The aim is to find, among 11 films that contain silicon, one with a work function of 5.02 eV to within 0.03 eV. I compute the work function for one candidate at a time using PBE in VASP. For each candidate, earlier calculations provide the mean nearest-neighbour distance, which I list below.

```
candidate        crystal structure    film  mean nearest-neighbour distance (Å)
PdSi(001)                   P4/nmm   5.0 Å                               2.4605
ZrSiS(100)                  P4/nmm  16.0 Å                               2.5822
Ni2Si(100)                    Pnma   5.0 Å                               2.3093
NiSi(001)                     Pnma   8.4 Å                               2.2828
SiC3(11-20)                    R3m   7.1 Å                               1.5892
CoPdSiGe(110)                 P4mm   4.6 Å                               2.3433
W2MoSi6(001)                  Fmmm  13.7 Å                               2.5547
CoSi2(111)                fluorite   9.3 Å                               2.3075
Ti2NiPtSi2(010)             Pmc2_1   7.2 Å                               2.4346
CoCuSi2(100)                Pmn2_1   6.8 Å                               2.2638
IrRuSi4(11-20)                R-3m   4.0 Å                               2.3796
```

Earlier results for films that contain silicon show that those with a larger mean nearest-neighbour distance mostly have a smaller work function. I use this trend to guide the choice of the next candidate. For the first candidate, W2MoSi6(001), the calculation gives 4.31 eV. The value lies below the target, so I select CoCuSi2(100), with a smaller mean nearest-neighbour distance of 2.2638 Å. I find 4.72 eV. Since the value is too low, the next candidate should have a smaller mean nearest-neighbour distance. I take SiC3(11-20) (1.5892 Å), which yields 5.01 eV. The value agrees with 5.02 eV within the tolerance, so this crystal is the answer to the search.